**Tuning the density of MoS2 (P6_3/mmc) by strain along [11-20] under uniaxial stress**

This search aimed to find the strain along [11-20] under uniaxial stress that brings the density of MoS2 (P6_3/mmc) to 5.02 g/cm³, within 0.01 g/cm³. All runs used vdW-DF3-opt2 in Quantum ESPRESSO. Calculations could be set up at -1, 0, +1 and +2 % and at no other settings.

The first run, at 0 %, gave 4.99 g/cm³. Because stretching a crystal usually lowers its density and the last result was too low, the next setting followed directly: -1 %. Its run gave 5.02 g/cm³. That result met the target of 5.02 g/cm³, and no further runs were made.